Finding the biaxial strain in the (0001) plane that gives LiRhO2 (R-3m) a target bulk modulus

Which biaxial strain in the (0001) plane gives LiRhO2 (R-3m) a bulk modulus of 136.79 GPa, to within 0.90 GPa? Runs with PBEsol in Quantum ESPRESSO 7.5 settle the question. Only the settings -3, -2, -1 and 0 % are available for runs.

Run one uses 0 % and returns 130.54 GPa.

Since the first run sits at an end of the available range and falls short of the target, the search continues on the one side that is left. The next run uses -1 % and gives 136.52 GPa. That meets the target within the tolerance. The search ends here, after two runs.